**Memo: pressure needed to reach a target density for Zr2AuBiO6 (P4/mmm)**

The task is to locate the pressure at which Zr2AuBiO6 (P4/mmm) reaches a density of 8.379 g/cm³, with a tolerance of 0.010 g/cm³. Calculations were done with PBE in Quantum ESPRESSO 7.5. Runs are available only at 0, 1.5, 3 and 6 GPa.

At 1.5 GPa, the starting point, the result is 8.167 g/cm³. So far the value is too low, and pressure raises the density. On that basis 3 GPa is next. Outcome: 8.242 g/cm³. The next setting comes from a straight line through the last two runs, which hits the target at roughly 5.7 GPa. Nearest available is 6 GPa, with 8.386 g/cm³. Since this is within tolerance, the search ends after three runs.